### Finding a crystal among crystals of space group R3m that contain oxygen that has the wanted refractive index

The aim is to find, among 11 crystals of space group R3m that contain oxygen, one with a refractive index of 1.47, within 0.04. We calculate the refractive index for one candidate at a time with PBEsol in VASP.

The minimum direct gap of every candidate is already known from earlier calculations:

| candidate | minimum direct gap (eV) |
|---|---|
| Al2O3 | 4.1 |
| KPCO | 3.5 |
| Tl3SbO3 | 1.6 |
| MgAlGaO4 | 2.9 |
| CaZnO2 | 1.6 |
| NaCNO | 4.6 |
| AgCNO | 1.7 |
| ZrTiSn2O6 | 2.2 |
| SrZrO3 | 3.8 |
| PbZrO3 | 3.0 |
| NaNbO3 | 3.2 |

Among crystals of space group R3m that contain oxygen, a larger minimum direct gap has mostly gone with a lower refractive index in earlier results, and the search uses that as a guide. The search begins with NaNbO3, at 2.31. The result is above the target, so the next candidate should have a larger minimum direct gap. NaCNO, with 4.6 eV, comes out at 1.48. This crystal is the one we were after, and the search ends.